Among 12 films with (110) faces that contain phosphorus, I'm looking for one whose electron affinity comes to 4.13 eV, within 0.08 eV. Method: PBEsol in Quantum ESPRESSO 7.5, one candidate per run.

From earlier calculations, the band gap of each candidate is already known:

| candidate | crystal structure | film | band gap (eV) |
|---|---|---|---|
| In3As2P(110) | C222_1 | 17.1 Å | 0.8 |
| Al7As5P2(110) | – | 14 Å, P at the surface | 0.7 |
| Al2AsP(110) | Pmn2_1 | 6.8 Å | 1.6 |
| In5As3P2(110) | – | 11 Å, P at the surface | 0.6 |
| In2AsP(110) | I-42d | 6.3 Å | 0.4 |
| NaPN2(110) | I-42d | 7.0 Å | 2.9 |
| Al5P3N2(110) | – | 10 Å, N at the surface | 0.2 |
| B3P2N(110) | – | 10 Å, N at the surface | 0.6 |
| Ga2AsP(110) | – | 8 Å, P at the surface | 1.1 |
| SrCaPCl(110) | P4/mmm | 9.1 Å | 0.7 |
| Ga2InP3(110) | Cmc2_1 | 3.9 Å | 2.1 |
| GaP(110) | – | 10 Å, P at the surface | 0.9 |

Among films with (110) faces that contain phosphorus, a larger band gap has mostly gone with a smaller electron affinity in earlier results, so the search uses that as a guide.

Starting with GaP(110), the calculated electron affinity is 4.46 eV. Too high. Going to a larger band gap, I picked Ga2AsP(110) (1.1 eV), which gives 4.18 eV. That is the one. Finished after two runs.